To find which of 11 crystals that contain molybdenum reaches a maximum zone-centre phonon frequency without LO shift of 593.56 cm⁻¹ within 30.00 cm⁻¹, calculations with PBEsol in VASP 6.6.1 are made candidate by candidate. For every candidate the mean atomic mass is already known, as listed below.

```
candidate           mean atomic mass (u)
Co2RuMo (P4/mmm)                    78.7
Al3Mo (Cu3Au type)                  44.2
Na2MoO4 (spinel)                    29.4
WMo3 (Cmmm)                        117.9
CsMo2BO8 (P-3m1)                    38.6
MoAs2 (I4/mmm)                      81.9
TiMoC2 (P-6m2)                      42.0
SrMoSnO6 (P312)                     44.3
Ta2Mo3 (I4/mmm)                    129.9
NbMoN2 (Imm2)                       54.2
RuMo2 (I4/mmm)                      97.7
```

Since earlier results for crystals that contain molybdenum show a higher mean atomic mass mostly going with a lower maximum zone-centre phonon frequency without LO shift, the candidates are chosen accordingly. Calculated first, CsMo2BO8 gives 1012.79 cm⁻¹. Since the result is too high, the next candidate has a higher mean atomic mass. This is MoAs2, at 81.9 u, and it gives 223.24 cm⁻¹. A straight line through the last two results puts the target at a mean atomic mass of about 61.6 u. Of those left, NbMoN2 comes nearest (54.2 u), and it gives 580.32 cm⁻¹. Since this is within the tolerance of the target value, this crystal is the one that was looked for, found after three runs.